**Searching crystals that contain copper for a wanted maximum zone-centre phonon frequency without LO shift**

In this part we want to find which of 14 crystals that contain copper has a maximum zone-centre phonon frequency without LO shift of 437.7 cm⁻¹, within 10.0 cm⁻¹. The maximum zone-centre phonon frequency without LO shift is calculated for one candidate at a time with PBE in VASP.

Here are the mean nearest-neighbour distances of all the candidates, as found in earlier calculations.

```
candidate,structure,mean nearest-neighbour distance (Å)
MgCuSn,half-Heusler,2.705
CuAuSn2,P-3m1,2.719
TiCu,NiAs type,2.479
Al4CuIr,I422,2.568
CuSn,P4/mmm,2.930
LiCu2,CdI2 type,2.589
Al2CuAg,P-6m2,2.634
CsCu2I3,Cmcm,2.856
Co2Cu,P4/mmm,2.381
LaCuNCl,R3m,2.053
CuIr2,I4/mmm,2.671
AlInCu2S4,P-3m1,2.243
Cu2TeSe,P-6m2,2.641
Mg2CuAsP,P3m1,2.552
```

Among crystals that contain copper, earlier results show that a lower maximum zone-centre phonon frequency without LO shift is mostly found where the mean nearest-neighbour distance is larger. This guided our choice.

The first candidate is TiCu, and its maximum zone-centre phonon frequency without LO shift comes out as 309.0 cm⁻¹.

The value is below the target, so we picked AlInCu2S4, which has a smaller mean nearest-neighbour distance (2.243 Å). Its result is 437.6 cm⁻¹.

That is close enough, so this is the one.